At which biaxial strain in the (0001) plane does the band gap of AlGaO3 (R3c) reach 3.511 eV, within 0.030 eV? Calculations with PBE in GPAW are used to answer this question. Relaxation of the crystal structures preceded these calculations and was carried out with PBEsol. Calculations are available only at the following settings: -1.2, 0, +1.2 and +2.4 %.

The search begins at 0 %, where the result is 3.974 eV. Because the value is above the target and its trend is not yet known, the next run is placed at +2.4 %. It gives 3.513 eV. That is close enough to the target of 3.511 eV, so the search stops after two runs.